### Finding the pressure that sets the density of HfVW2N2 (P4mm)

Which pressure gives HfVW2N2 (P4mm) a density of 14.214 g/cm³, within 0.020 g/cm³? Runs with PET-OMat-S in UPET are used to find it. Runs are available only at 0, 2, 4, 6 and 8 GPa.

Starting at 8 GPa, the calculation gives 14.488 g/cm³. The last result was too high. The next setting was chosen on the side indicated by a known effect. That effect is that pressure raises the density. With 6 GPa, the value is 14.395 g/cm³. From a straight line through the last two runs, the target lies at about 2.1 GPa. At 2 GPa, the nearest setting, the result is 14.202 g/cm³. This is within the tolerance of the target, so the search stops.